Among 14 crystals that contain iridium, a crystal with a formation energy of −0.638 eV/atom within 0.030 eV/atom is sought. The candidates are calculated one after another with PBEsol in GPAW 26.7.0. The table below lists the known mean atomic mass of each candidate.

| candidate | structure | mean atomic mass (u) |
|---|---|---|
| FeIr2MoB2 | Pmn2_1 | 93.0 |
| Fe2CoIr | Cmmm | 90.7 |
| Ga2Cd4AgIr | R3m | 111.1 |
| YCo2Ir3 | Cmmm | 130.6 |
| Al2CoIr | Heusler | 76.3 |
| AlGa3Ir4 | Im-3m | 125.6 |
| CuPtIr | P3m1 | 150.3 |
| PtIrSiGe | P4mm | 122.0 |
| Ni2PdIrSi4 | Pm | 66.0 |
| TiVIrMo | F-43m | 96.7 |
| Al3CoNiIr | P4mm | 65.1 |
| CoNiIrMo | Pmmm | 101.4 |
| TiIr2W | P4/mmm | 154.0 |
| InIr3 | Cu3Au type | 172.9 |

The choice of candidates was guided by earlier results for crystals that contain iridium, according to which those with a higher mean atomic mass mostly show a higher formation energy. For YCo2Ir3, the first crystal calculated, the formation energy comes out as −0.201 eV/atom. The value is too high, and Fe2CoIr, having a lower mean atomic mass of 90.7 u, is therefore examined. It gives 0.021 eV/atom. Against the expected trend, Fe2CoIr gives a value further from the target. Evidently the mean atomic mass is not the sole factor, and further candidates are examined. To lower the result, a crystal with a lower mean atomic mass is selected: Al3CoNiIr (65.1 u). Its calculation yields −0.718 eV/atom. Linear estimation based on the previous two results points to a mean atomic mass of about 67.9 u. Accordingly, Ni2PdIrSi4, with 66.0 u, is calculated next, giving −0.627 eV/atom. This crystal is therefore the one that was sought, and the search was concluded after four runs.